For AlSb (wurtzite), we vary the biaxial strain in the (0001) plane and calculate the volume per atom with PET-OMAD-S in UPET until it meets 27.2 Å³, within 0.1 Å³. Only the settings -4.5, -3, -1.5 and 0 % are available for runs.

At 0 %, the first calculation yields 29.1 Å³. The current result is too high, and stretching a crystal usually gives it more volume. The next run therefore uses −3 % and yields 27.8 Å³. The last two runs, joined by a straight line, point to roughly −4.4 %. At −4.5 %, the nearest available setting, the result is 27.2 Å³. This value falls within the tolerance, and the search concludes.

The table below gives each run in turn, in the order in which it was made.

| strain (%) | volume per atom (Å³) |
|---|---|
| 0 | 29.1 |
| −3 | 27.8 |
| −4.5 | 27.2 |